Among 13 crystals that contain mercury, one with a minimum direct gap of 1.0 eV within 0.1 eV is sought. PBEsol calculations in GPAW 26.7.0 treat one candidate at a time. All crystal structures are those relaxed with PBE before the present runs. The candidates and their mean atomic masses, known in advance:

| candidate | mean atomic mass (u) |
|---|---|
| ZnHgPb6Se8 (P2/m) | 133.8 |
| Zn3HgTe4 (P3m1) | 113.4 |
| Mg5HgO6 (P2/m) | 34.8 |
| ZnCdHgS3 (P3m1) | 79.1 |
| Cd5HgTe6 (P3m1) | 127.4 |
| MgHgSe2 (P6_3mc) | 95.7 |
| Be2CdHgTe4 (P3m1) | 105.2 |
| Al2HgS4 (P-42m) | 54.7 |
| Be2CdHgS4 (P3m1) | 57.4 |
| Zn2CdHgS4 (P3m1) | 71.5 |
| MgZn2HgTe4 (P-4m2) | 108.3 |
| Hg2B2O5 (P-1) | 55.9 |
| ZnGa4HgS8 (C2) | 57.2 |

Earlier results for crystals that contain mercury show that those with a higher mean atomic mass mostly have a smaller minimum direct gap. This trend guides the choice of candidates, and it applies only to crystals that contain mercury. A first calculation for Be2CdHgTe4 yields 0.7 eV. Too low: the search moves to a lower mean atomic mass, choosing MgHgSe2 (95.7 u). The result is 0.2 eV. Contrary to the rule of thumb, MgHgSe2 moves the result away from the target, which shows that the mean atomic mass is not the only factor. The search continues. The next candidate, Be2CdHgS4, has a lower mean atomic mass of 57.4 u and gives 1.0 eV. With this result the crystal meets the target of 1.0 eV, after three runs in all.